**Which strain along [1-100] under uniaxial stress gives Te (P3_221) the wanted uniaxial stress**

At which strain along [1-100] under uniaxial stress does Te (P3_221) have a uniaxial stress of -0.28 GPa, within 0.05 GPa? The calculations below, done with PBEsol in GPAW, answer this. The setup allows runs at -1.6, -0.8, +0.8 and +1.6 % and at no other settings.

I started at +0.8 %, which gives 0.26 GPa. The value so far is too high. Since more stretching needs more tensile stress, the next run was -1.6 %, which gave -0.54 GPa.

A straight line through the last two runs reaches the target at about -0.82 %. The nearest available setting is -0.8 %, which gives -0.26 GPa. This lies within the tolerance of the target, which ends the search.